To find the biaxial strain in the (100) plane at which MnFeNiPt (P4mm) had a maximum atomic spin moment of 2.78 μB, within 0.02 μB, a series of LDA calculations was run in the unnamed code. Runs were possible at -1.5, 0, +1.5 and +3 % and at no intermediate or further settings.

The search began at 0 %, which gave 2.83 μB. The value was too high. Since one run alone did not show which way to go, a second run followed at -1.5 %, giving 2.74 μB. For -1.5 % and 0 %, two neighbouring settings, the results enclosed the target of 2.78 μB without either coming within the tolerance. I therefore recorded -1.5 % as the closest, with 2.74 μB. Along a straight line between the two results, the target was reached at about -0.8 %.